The biaxial strain in the (001) plane that gives Sc7InN8 (P2/m) a chosen strain normal to the plane

The strain normal to the plane of Sc7InN8 (P2/m) should come to 1.366 %, within 0.100 %. The biaxial strain in the (001) plane that achieves this is sought with PBE in VASP 6.6.1. At -3, -1.5, +1.5 and +3 % a run is possible, and at no other setting.

The first run, at +1.5 %, gives -0.658 %.

Current value: too low. It is known that a crystal that is stretched in a plane usually gets thinner across it. Accordingly, -3 % comes next and gives 1.355 %.

This lies within the tolerance. Done in two runs.